For ZrSiS4 (I4_1/amd), the pressure giving a density of 3.331 g/cm³, within 0.007 g/cm³, is located through HSE06 calculations in VASP. The answer must come from runs at 0, 1, 2 and 4 GPa, since these are the only settings that can be computed.

Starting at 0 GPa gives 3.256 g/cm³. The current value is too low, and pressure raises the density. The search therefore moves to 1 GPa. The result there is 3.293 g/cm³.

A linear estimate from the last two runs puts the target at about 2.0 GPa. The run at 2 GPa, the closest setting, gives 3.329 g/cm³. That meets the target within the tolerance. The search stops here after three runs.